Finding the biaxial strain in the (0001) plane at which Al2SeS (P-6m2) reaches a target density

This section seeks the biaxial strain in the (0001) plane that brings the density of Al2SeS (P-6m2) to 2.94 g/cm³, within 0.01 g/cm³. The calculations are done with MACE-MPA-0+D3(BJ) in MACE. Within this work, runs are possible at 0, +0.75, +1.5 and +2.25 % and at no other settings.

First, 0 % is tried, giving 3.00 g/cm³. It is known that stretching a crystal usually lowers its density. With the present value too high, the next run therefore uses +1.5 %, which yields 2.94 g/cm³. This is within the tolerance, so the search ends here.